### Finding a crystal with a chosen substitution energy among sulfur-doped crystals that contain nitrogen

The task is to find, among 8 sulfur-doped crystals that contain nitrogen, one whose substitution energy is 3.115 eV to within 0.040 eV. Each candidate is calculated in turn with PBEsol in GPAW.

The table below lists the distance to the site's neighbours for each candidate, taken from earlier calculations.

| candidate | crystal structure | defect | mean distance to neighbours (Å) |
|---|---|---|---|
| MoN | P6_3mc | S-doped, cell of 32 atoms | 2.3482 |
| SiGe5N8 | Pm | S-doped, cell of 28 atoms | 2.2258 |
| Si2GeN4 | Imma | S-doped, cell of 28 atoms | 2.2222 |
| TiN | rock salt | S-doped, cell of 32 atoms | 2.3143 |
| HfN | rock salt | S-doped, cell of 32 atoms | 2.4367 |
| ZrN | rock salt | S-doped, cell of 32 atoms | 2.4600 |
| Si3N4 | P31c | S-doped, cell of 28 atoms | 2.1778 |
| Ge3N4 | I-43d | S-doped, cell of 28 atoms | 2.2534 |

Earlier calculations on sulfur-doped crystals that contain nitrogen show that the substitution energy mostly decreases as the distance to the site's neighbours increases. This rule, which we apply only to sulfur-doped crystals that contain nitrogen, guides the choice.

Our first choice is S-doped Ge3N4, which gives 2.512 eV. We are below the target, so we move to S-doped Si2GeN4, with a smaller distance to the site's neighbours of 2.2222 Å. Its result is 3.451 eV. The linear estimate from the last two results is a distance to the site's neighbours of about 2.2334 Å. We take S-doped SiGe5N8, whose distance to the site's neighbours of 2.2258 Å is nearest, and obtain 3.111 eV. The result fits the target of 3.115 eV, so this is the crystal we wanted. In all, the search took three runs.